Which of the crystals that contain calcium has the volume per atom we are after?

The search is for one of 13 crystals that contain calcium with a volume per atom of 14.71 Å³, give or take 0.70 Å³. Each candidate is calculated in turn with PBE in SIESTA. To guide the search, the mean atomic mass of each candidate is listed below:

| candidate | mean atomic mass (u) |
|---|---|
| SrCaCr2Bi4 (P4mm) | 133.45 |
| Ca2VFeO6 (P4/mmm) | 28.29 |
| CaGa (Cmcm) | 54.90 |
| CaMgGe (half-Heusler) | 45.67 |
| Ca5Si3 (I4/mcm) | 35.58 |
| CaLa2SnO6 (R-3) | 53.26 |
| Ca6As3BrCl2 (P31m) | 51.34 |
| CaMgO4 (P2_1/c) | 21.40 |
| BaCaLiMgZn2 (Pm) | 56.57 |
| Ca2ZnCl2O2 (I4/mmm) | 35.49 |
| Ca2SnO4 (Pbam) | 37.55 |
| CaLiAlAg (F-43m) | 45.47 |
| SrCa2F6 (P-3m1) | 31.31 |

Earlier results for crystals that contain calcium offer a useful guide: those with a higher mean atomic mass mostly have a larger volume per atom as well.

The first candidate is BaCaLiMgZn2, with a volume per atom of 25.26 Å³. The result is above the target, so we turn to a crystal with a lower mean atomic mass, namely CaMgO4 (21.40 u), which gives 11.58 Å³. A linear estimate from the last two results points to a mean atomic mass near 29.45 u. Of those still untested, Ca2VFeO6 is closest at 28.29 u, and it comes out at 10.92 Å³. With Ca2VFeO6, the value moved away from the target rather than toward it. The mean atomic mass is a guide, not the whole answer, so we carry on. Since the value falls short, we look for a higher mean atomic mass and choose CaLiAlAg, with 45.47 u. Its result is 20.24 Å³. The last two results, joined by a straight line, reach the target at a mean atomic mass of about 35.28 u. Among the remaining crystals, Ca2ZnCl2O2 is nearest with 35.49 u, giving 16.95 Å³. On a straight line through the last two results, the target falls at a mean atomic mass of about 28.70 u. So we try SrCa2F6, the closest one left at 31.31 u, and get 14.95 Å³. That settles it: this crystal is the one we were after.